Which of 13 single layers that contain sulfur has a minimum direct gap of 1.691 eV, within 0.060 eV? The minimum direct gap is calculated with r2SCAN in GPAW 26.7.0, one candidate at a time.

The table below lists the mean nearest-neighbour distance of every candidate, taken from earlier calculations.

```
candidate,mean nearest-neighbour distance (Å)
HfS2,2.548
GeBiSbS4,2.666
W2TeS3,2.457
TiSeS,2.465
ZrSn2Se3S3,2.591
PdS2,2.174
InGeBiS4,2.613
ScGeBiS4,2.643
NbS2Br2,2.398
ScSbS3,2.602
Al4Se3S,2.402
Ge2Sb2S5,2.675
BiSbS3,2.739
```

For single layers that contain sulfur, the mean nearest-neighbour distance and the minimum direct gap mostly move in opposite directions in earlier results, with a larger mean nearest-neighbour distance going with a smaller minimum direct gap. The choice below follows this.

We start with ScGeBiS4. Its minimum direct gap comes out as 1.581 eV.

Too low. A smaller mean nearest-neighbour distance is needed, so InGeBiS4 (2.613 Å) is next, giving 0.985 eV.

Contrary to the rule of thumb, the result for InGeBiS4 lies further from the target, which shows that mean nearest-neighbour distance is not all that matters. We carry on. With the value below the target, W2TeS3 is chosen for its smaller mean nearest-neighbour distance of 2.457 Å. It yields 1.702 eV.

Here the search ends, since this is the crystal we wanted.